### Finding a crystal with a given maximum lasting d-shell moment among crystals of space group R3c

Goal: one of 11 crystals of space group R3c with a maximum lasting d-shell moment of 2.886 μB, within 0.200 μB. Candidates are calculated singly with PBEsol+DMFT in w2dynamics. The geometries come from a prior relaxation carried out with r2SCAN. The calculations assume a paramagnet at 600 K.

The table gives the maximum instantaneous d-shell moment of each candidate, taken from earlier calculations.

```
candidate  max. instantaneous moment of a d shell (μB)
CdTiO3                                           1.175
TiGaO3                                           1.313
VInO3                                            2.139
TiIrO3                                           1.362
LiNbO3                                           1.359
MgTiO3                                           1.171
BiFeO3                                           4.713
LiNbS3                                           1.630
LiNbSe3                                          1.674
TiFeO3                                           3.838
VGaO3                                            2.141
```

I choose the next candidate using a trend seen earlier for crystals of space group R3c: where the maximum instantaneous d-shell moment is larger, the maximum lasting d-shell moment is mostly larger as well.

1. For BiFeO3, the first candidate, the maximum lasting d-shell moment comes out as 4.685 μB.
2. The result is above the target. Next is TiFeO3, with a smaller maximum instantaneous d-shell moment of 3.838 μB, which gives 3.808 μB.
3. Above the target. A crystal with a smaller maximum instantaneous d-shell moment comes next, VGaO3 with 2.141 μB, giving 1.954 μB.

After three runs, I stopped the search at this point. The results so far and the rule guiding the search place the wanted crystal at a maximum instantaneous d-shell moment between 2.141 μB and 3.838 μB, yet none of the candidates I have not tried falls in that interval. The closest result was that of TiFeO3, at 3.808 μB.